Calculations with rVV10 in the unnamed plane-wave code were performed for one candidate at a time, in order to identify among 12 crystals of space group P3m1 one whose maximum zone-centre phonon frequency without LO shift is 573.56 cm⁻¹, within 20.00 cm⁻¹. The following table gives the mean nearest-neighbour distance of the candidates, taken from earlier calculations.

```
candidate,mean nearest-neighbour distance (Å)
Zr2SeS3,2.6102
WTeS,2.5904
GeBi2Sb2Te7,3.0950
Zr4Te7Se,2.9181
Ti2TeSe2S,2.5908
ScGe2SbSe5,2.7752
Pb3I5Br,3.2359
W2MoS6,2.4386
SrSiP2,2.3949
Mo4Te7Se,2.7350
SnBiBr,3.1824
Ga2BrN,2.3194
```

The selection was guided by earlier results for crystals of space group P3m1, in which a larger mean nearest-neighbour distance is mostly accompanied by a lower maximum zone-centre phonon frequency without LO shift. First, Pb3I5Br was calculated, yielding a maximum zone-centre phonon frequency without LO shift of 125.89 cm⁻¹. Too low a result led to the choice of a crystal with a smaller mean nearest-neighbour distance, namely SrSiP2 (2.3949 Å), which yielded 537.92 cm⁻¹. A straight line through the last two results indicates a mean nearest-neighbour distance near 2.3222 Å. Among those left, Ga2BrN (2.3194 Å) is nearest and gave 586.50 cm⁻¹. This crystal was therefore identified as the one sought, after three runs.